This search looks for the biaxial strain in the (0001) plane at which the density of FeCl2 (P-3m1) hits 3.560 g/cm³ to within 0.007 g/cm³, using rev-vdW-DF2 as implemented in VASP. The setup allows runs at -3, -2, -1 and 0 % and at nothing in between.

Starting point: 0 %, which gives 3.464 g/cm³.

The current result is too low. It helps to recall that stretching a crystal usually lowers its density. Following that, we moved to -2 %, with a result of 3.555 g/cm³. That is close enough to 3.560 g/cm³ to count, so the search ends after two runs.